This section looks for a crystal among 12 crystals that contain palladium whose Fermi velocity is 6.11 ×10⁵ m/s, within 0.20 ×10⁵ m/s. Candidates are calculated one after another with BLYP in SIESTA. These calculations start from structures that had already been relaxed with PBEsol.

Known values of mean atomic mass for all candidates are listed here.

| candidate | structure | mean atomic mass (u) |
|---|---|---|
| InPd | CsCl type | 111 |
| Fe2PdPt | Pmmm | 103 |
| FeCoNiPd | Pmmm | 70 |
| CoNiPd2 | P3m1 | 83 |
| Pd2SiGe | C222 | 78 |
| CoPd | C2/m | 83 |
| AlPd2Ge | C222 | 78 |
| NbPd3 | I4/mmm | 103 |
| InPd2Ge | C222 | 100 |
| MnCoNiPd | Pmm2 | 70 |
| FeNiPd | Imm2 | 74 |
| PdPtBiSb | P3m1 | 158 |

The choice of candidates follows a pattern seen in earlier results for crystals that contain palladium: a higher mean atomic mass mostly comes with a higher Fermi velocity.

First in line is CoNiPd2, with a Fermi velocity of 2.81 ×10⁵ m/s.

With the result too low, InPd follows, having a higher mean atomic mass of 111 u. It gives 9.94 ×10⁵ m/s.

A linear estimate from the last two results gives a mean atomic mass of about 96 u. With 100 u, InPd2Ge is the closest of the remaining crystals, and it yields 6.05 ×10⁵ m/s.

This crystal is the one that was looked for, found after three runs.